Among 9 crystals that contain copper, I searched for the one whose band gap is 1.773 eV, with a tolerance of 0.050 eV. I calculated the band gap for each candidate in turn using PBE+U in SIESTA. Before these calculations, I had relaxed the crystal structures with r2SCAN. For every candidate the mean atomic mass was known beforehand, as shown in the table.

| candidate | structure | mean atomic mass (u) |
|---|---|---|
| GaInCu2O4 | P2/m | 46.95 |
| BaCu2O2 | I4_1/amd | 59.28 |
| ScInCu2O4 | P2/m | 43.86 |
| LaCuS2 | R-3m | 66.64 |
| AlInCu2O4 | P2/m | 41.61 |
| CaCu2O2 | I4_1/amd | 39.83 |
| LaCuO2 | R-3m | 58.61 |
| LaCuSe2 | R-3m | 90.10 |
| BaCaCu4O4 | I-4m2 | 49.56 |

For crystals that contain copper, earlier results suggest that the band gap is mostly larger when the mean atomic mass is higher. I used this rule to pick candidates.

1. I began the search with LaCuSe2 and obtained 2.254 eV.
2. To bring the result down, I went to LaCuS2, which has a lower mean atomic mass (66.64 u). Its result was 2.502 eV.
3. Against my expectation, LaCuS2 moved the result away from the target. So other things besides the mean atomic mass must play a role, and I carried on. Because the result was too high, I looked for a lower mean atomic mass and chose BaCaCu4O4 at 49.56 u. I got 1.763 eV.

That meets the target of 1.773 eV within the tolerance, so this is the crystal I wanted, found after three runs.